We are given 9 crystals of space group Cmmm and need one with a Fermi velocity of 4.201 ×10⁵ m/s, to within 0.050 ×10⁵ m/s. Candidates are calculated one by one using revTPSS in VASP 6.6.1. The crystal structures used here had previously been relaxed with PBEsol. The candidates, with their known mean atomic mass, are:

```
candidate  mean atomic mass (u)
Co2NiPd                    70.7
NiAg                       83.3
V2GeO                      47.6
TiNbMo2                    83.2
InCo2Ni                    72.8
Co2NiCu                    60.0
AgMo                      101.9
CoAg                       83.4
FeNi3                      58.0
```

To guide the choice, we use a trend from earlier results for crystals of space group Cmmm: those with a higher mean atomic mass mostly have a higher Fermi velocity.

Starting with TiNbMo2, the calculation gives a Fermi velocity of 4.136 ×10⁵ m/s. To bring the value up, the next candidate has a higher mean atomic mass: CoAg (83.4 u). It returns 4.187 ×10⁵ m/s. That result matches the target of 4.201 ×10⁵ m/s, and the search stops after two runs.